This search looks for the strain along [100] under uniaxial stress at which the band gap of Sc5In2N7 (Immm) hits 0.713 eV to within 0.010 eV, using PBEsol as implemented in VASP. The setup allows runs at -2.4, -1.6, -0.8 and 0 % and at nothing in between.

Starting point: 0 %, which gives 0.844 eV. With the first run at an end of the range and its value too high, there is just one side left to search. Next in line is -1.6 %, giving 0.739 eV.

Going further in the same direction, we run at -2.4 % and obtain 0.678 eV. We stop here with no setting that works. The results for -2.4 % and -1.6 % lie on either side of 0.713 eV, and these two settings are next to each other, so there is nothing in between to try. Neither is within the tolerance. The closest is -1.6 %, giving 0.739 eV, and a straight line between the two results crosses the target at about -1.94 %.